Which of the 12 films that contain oxygen reaches an ionisation energy of 5.44 eV, within 0.10 eV? We answer this by calculating candidates one at a time with LDA in GPAW. The table below lists the mean nearest-neighbour distance of each candidate, taken from earlier calculations.

```
candidate	crystal structure	film	mean nearest-neighbour distance (Å)
Ba2SnO4(001)	I4/mmm	13.2 Å	2.228
Hf3TiO8(010)	Immm	10.0 Å	1.944
MgSiO3(001)	Pnma	7.1 Å	1.800
SiGeN2O(010)	Cc	5.6 Å	1.673
Ge3Se2O4(101)	–	7 Å, Se at the surface	1.969
SiO2(110)	I-4	18.5 Å	1.605
ZrO2(100)	P4_2/nmc	8.9 Å	2.029
ZrHfO4(010)	Pmmn	5.3 Å	2.056
MgGeO3(11-20)	R-3	4.9 Å	1.856
NaLaO2(11-20)	R-3m	7.2 Å	2.248
Ga2O3(0001)	R-3c	9.0 Å	1.893
V2Mn2O7(010)	C2/m	8.5 Å	1.757
```

Among films that contain oxygen, a larger mean nearest-neighbour distance has mostly gone together with a lower ionisation energy in earlier results. That trend helps decide which candidate to try next.

A first run for Hf3TiO8(010) yields 7.50 eV.

The result is above the target, which points to a crystal with a larger mean nearest-neighbour distance. Next is Ba2SnO4(001) (2.228 Å), giving 4.07 eV.

A linear estimate from the two most recent results gives a mean nearest-neighbour distance of about 2.115 Å. The nearest remaining crystal is ZrHfO4(010), with 2.056 Å, and it gives 4.89 eV.

Drawing a straight line through the last two results, we expect the target at a mean nearest-neighbour distance of roughly 1.941 Å. Ge3Se2O4(101), with 1.969 Å, is the nearest remaining candidate and gives 5.45 eV.

This is within the tolerance, so this crystal is the one sought.